We search for the biaxial strain in the (001) plane that brings the volume per atom of HfSiC2 (P-4m2) to 13.00 Å³, with a tolerance of 0.03 Å³. Each run uses PBEsol in Quantum ESPRESSO. The calculations can be set up for the following settings and no others: -2, -1, 0, +1 and +2 %.

The first run, at -1 %, gives 12.86 Å³. So far the result is too low. We know that stretching a crystal usually gives it more volume. This points to +1 % as the next setting, which gives 13.14 Å³.

From the last two runs, a linear estimate gives roughly 0.0 %. The nearest setting is 0 %, with a result of 13.00 Å³. This falls within the tolerance. The search is complete after three runs.

The table gives each of these runs in the order in which they were carried out.

| strain (%) | volume per atom (Å³) |
|---|---|
| -1 | 12.86 |
| 1 | 13.14 |
| 0 | 13.00 |